## MnI2 (C2/m): the strain along [010] under uniaxial stress needed for a target mean nearest-neighbour distance

Calculations with rev-vdW-DF2 in VASP 6.6.1 determine at which strain along [010] under uniaxial stress the mean nearest-neighbour distance of MnI2 (C2/m) reaches 2.8665 Å, to within 0.0010 Å. Calculations are available only at -1.6, -0.8, 0, +0.8 and +1.6 %.

The first run, at 0 %, gives 2.8765 Å. It is known that stretching a crystal usually moves its atoms apart. The value so far is too high, so the search continues with -1.6 %, which yields 2.8630 Å. Since the target falls between the values at -1.6 % and 0 %, the run at -0.8 %, between them, comes next and gives 2.8695 Å. The settings -1.6 % and -0.8 % are neighbours, and the target of 2.8665 Å falls between their results. Neither is within tolerance. The best available is -0.8 %, with 2.8695 Å. Interpolation between the two suggests about -1.17 %.